**What share of Al replaced by Ga gives Al2AsP (Pmn2_1) the density we are after**

We set out to find which share of Al replaced by Ga gives Al2AsP (Pmn2_1) a density of 3.4 g/cm³, within 0.1 g/cm³, by calculating with GFN1-xTB in tblite. The choice is limited, as the calculations can be carried out only at 0, 25, 50 and 75 %.

A first calculation at 75 % comes out at 4.1 g/cm³.

The search began at an extreme setting, and the result came out too high. That leaves settings on one side only. Trying 25 % next gives 3.4 g/cm³.

This falls within the tolerance of the target, and the search ends after two runs.